For RbLaCuO3 (Imm2), I look for the pressure that brings the change in volume per atom to -6.696 %, with a tolerance of 0.200 %. Each run is a PBEsol calculation in VASP. The settings at which I am able to carry out runs are 2, 4, 6 and 8 GPa.

My first run is at 2 GPa. The result is -1.944 %. At the extreme setting I started from, the result was too high. With just one direction left open, 6 GPa is next, and it gives -5.308 %. From the last two runs, a straight line suggests about 7.7 GPa. I take 8 GPa, the nearest available setting, which gives -6.762 %. That is close enough to the target of -6.696 %, and I stop after three runs.